The question was at which biaxial strain in the (001) plane the strain normal to the plane of ZrHf3N4 (Cmmm) reaches -0.997 %, within 0.100 %. I answered it with MACE-MPA-0 calculations in MACE. For the setting itself, the options are limited to -1.5, -0.75, +0.75 and +1.5 %.

The run at +0.75 % came first, with -0.637 %.

With the current value too high, and given that a crystal that is stretched in a plane usually gets thinner across it, the sensible next step was +1.5 %. It produced -1.244 %. Neither of the adjacent settings +0.75 % and +1.5 % gets within the tolerance, although -0.997 % lies between what they give. The best of them is +1.5 %, with -1.244 %. By linear interpolation the target would be reached at about +1.19 %, which is not one of the available settings.